## Point defects in crystals that contain oxygen: screening for a target change in volume per atom

We calculate the change in volume per atom of 10 point defects in crystals that contain oxygen one by one with HSE06 in the unnamed plane-wave code until one reaches 3.74 % within 0.30 %. The table shows the distance to the site's neighbours of every candidate, taken from earlier calculations.

| candidate | crystal structure | defect | mean distance to neighbours (Å) |
|---|---|---|---|
| In2Si2O7 | C2/m | Fe-doped, cell of 44 atoms | 1.7932 |
| IrO2 | P4_2/mnm | Ru-doped, cell of 24 atoms | 1.9571 |
| BaNiO2 | Cmcm | 6.25% Al | 1.8356 |
| Cd5S4O | I-4m2 | Te-doped, cell of 30 atoms | 2.7617 |
| Sc6TeO12 | R-3 | Y-doped, cell of 38 atoms | 2.2439 |
| ZnO | wurtzite | 5.56% Te | 2.3232 |
| SrSnO3 | Imma | 16.7% S | 2.4795 |
| SrZrO3 | Pnma | 8.33% P | 2.5646 |
| Al2O3 | R-3c | Ru-doped, cell of 70 atoms | 2.0174 |
| LaVO4 | P2_1/c | S-doped, cell of 24 atoms | 2.0982 |

The search relies on earlier results for point defects in crystals that contain oxygen, in which a larger distance to the site's neighbours mostly comes with a larger change in volume per atom.

Our first calculation, for Ru-doped Al2O3, yields a change in volume per atom of 1.06 %. Too low. We therefore turn to ZnO with 5.56% Te, whose distance to the site's neighbours is larger at 2.3232 Å, and obtain 3.42 %. By linear estimate from the last two results, the target lies near a distance to the site's neighbours of 2.3647 Å. The closest remaining candidate, SrSnO3 with 16.7% S at 2.4795 Å, gives 12.28 %. After three runs, the search stops here. The results point to a distance to the site's neighbours between 2.3232 Å and 2.4795 Å for the wanted crystal, yet no untried candidate lies in that interval. The nearest value comes from ZnO with 5.56% Te, with 3.42 %.